Which pressure gives H3C4S2NO (P-1) a lattice parameter c of 9.352 Å, within 0.060 Å? Calculations with r2SCAN+D3(BJ) in the unnamed code settle this. The workflow accepts only 0, 1.5, 3 and 6 GPa as settings, so the answer has to come from this list.

Starting at 0 GPa, we obtain 10.600 Å. With the value too high, we turn to 1.5 GPa, because pressure usually shortens the lattice parameters. This run gives 10.179 Å. From the last two runs, a linear estimate gives about 4.4 GPa. The nearest setting we can use is 3 GPa, and it gives 9.691 Å. The direction is right but the step falls short. A run at 6 GPa gives 9.330 Å. With this result inside the tolerance, the search is complete. Between the runs, an interpolation puts exactly 9.352 Å at about 5.82 GPa.